Using r2SCAN in GPAW, we go through 10 crystals with the zinc-blende structure one at a time, looking for a bulk modulus of 64 GPa within 3 GPa. Here is the mean nearest-neighbour distance for each candidate, taken from earlier calculations.

| candidate | mean nearest-neighbour distance (Å) |
|---|---|
| MgS | 2.45 |
| SiSn | 2.60 |
| MgO | 1.98 |
| HgSe | 2.69 |
| AlSb | 2.67 |
| AlN | 1.90 |
| BeSe | 2.24 |
| CdO | 2.20 |
| CdTe | 2.83 |
| CsF | 2.85 |

Among crystals with the zinc-blende structure, a larger mean nearest-neighbour distance mostly goes with a lower bulk modulus, according to earlier results. That helps us pick the next candidate. First up is CsF, with a bulk modulus of 16 GPa. Too low, so we move to a smaller mean nearest-neighbour distance and try SiSn (2.60 Å), which gives 64 GPa. This crystal meets the target, and we stop after two runs.